Biaxial strain in the (001) plane required for a target volume per atom in CuSn4 (Ccce)

This record addresses the following question: at which biaxial strain in the (001) plane does the volume per atom of CuSn4 (Ccce) reach 25.6 Å³, within 0.1 Å³? The answer is determined by calculations with RPBE in SIESTA. Results exist for the settings -2, -1, 0, +1 and +2 % only. Intermediate settings were not computed.

Starting at 0 %, the value obtained is 25.9 Å³.

As stretching a crystal usually gives it more volume, and the value obtained so far was too high, the search continued with -2 %. The result was 25.3 Å³.

On a straight line through the last two results, the target lies at approximately -1.0 %. At -1 %, the closest available setting, the value is 25.6 Å³.

As the result falls within the tolerance, the search is complete.